Density of Sr (fcc) as a function of pressure

The aim is to find the pressure at which the density of Sr (fcc) reaches 2.908 g/cm³, within 0.010 g/cm³. This is determined by calculations with PBEsol in Quantum ESPRESSO. The set of admissible settings is restricted to 0, 0.5, 1 and 1.5 GPa.

The search begins at 1.5 GPa, where the result is 3.091 g/cm³. With the value too high, the relation that pressure raises the density determines the side on which to continue. The run at 1 GPa returns 3.004 g/cm³. On a linear estimate from the last two runs, the target lies near 0.45 GPa. The closest setting available is 0.5 GPa, and the result there is 2.911 g/cm³. This value agrees with the target of 2.908 g/cm³ within the tolerance, so no further run is required.

The following table records every run described above, in the order of execution.

| pressure (GPa) | density (g/cm³) |
|---|---|
| 1.5 | 3.091 |
| 1 | 3.004 |
| 0.5 | 2.911 |